Which of 9 crystals of space group Aem2 has a density of 4.852 g/cm³, within 0.090 g/cm³? This was determined by calculating the density of one candidate at a time in the unnamed plane-wave code with PBEsol. Values of mean atomic mass are known in advance for all candidates and are shown below.

| candidate | mean atomic mass (u) |
|---|---|
| TiZnCu2Se2S2 | 57.80 |
| CdCu2SiTe4 | 97.25 |
| CdCu2SiSe4 | 72.93 |
| CdCu2SiS4 | 49.48 |
| Hf3TaSiGe | 136.19 |
| Li2HgSiSe4 | 69.80 |
| In2HgTe4 | 134.38 |
| VMoSi2Ge2 | 58.05 |
| CsErSe3S | 94.86 |

The choice was guided by a trend seen in earlier results for crystals of space group Aem2: a higher mean atomic mass mostly comes with a higher density.

Starting with VMoSi2Ge2, a value of 7.022 g/cm³ is found.

To bring the result down, CdCu2SiS4 was tried, having a lower mean atomic mass of 49.48 u. It gives 4.337 g/cm³.

The linear estimate based on the last two points gives a mean atomic mass of about 51.12 u. Among the candidates not yet calculated, TiZnCu2Se2S2 is closest at 57.80 u. It gives 4.822 g/cm³.

With the target of 4.852 g/cm³ matched within tolerance, the search ends at this crystal after three runs.